Screening crystals that contain arsenic for a target value of minimum direct gap

Among 11 crystals that contain arsenic, we look for one whose minimum direct gap comes to 0.42 eV within 0.05 eV, calculating the minimum direct gap with WC in GPAW 26.7.0 for one candidate after another. The crystal structures used here had been relaxed beforehand with r2SCAN.

The candidates are listed below together with their mean atomic mass, which is known already.

```
candidate    structure  mean atomic mass (u)
AlGaSbAs           R3m                    73
GaInAsP            R3m                    73
Ga3As2P           Imm2                    65
GaAs          wurtzite                    72
Na3Ag3As2         R-3m                    68
AlGa2As2P         P3m1                    58
Ga2InAs2P        I-4m2                    73
Ga5As2P3            C2                    59
AlAsO4             I-4                    28
Al3GaSb2As2         Pm                    68
Ga5AsP4             Cm                    55
```

Earlier results for crystals that contain arsenic show that those with a higher mean atomic mass mostly have a smaller minimum direct gap. This guides the choice among the candidates.

1. A first calculation, for Ga5AsP4, gives 1.45 eV.
2. This is too high, so a crystal with a higher mean atomic mass comes next: Ga3As2P, whose mean atomic mass is 65 u. It gives 0.83 eV.
3. A linear estimate through the last two points gives a mean atomic mass of about 72 u for the target. The remaining candidate closest to this is GaAs, with 72 u, and the calculation gives 0.42 eV.

That agrees with 0.42 eV within the tolerance, so this crystal is the one we were looking for.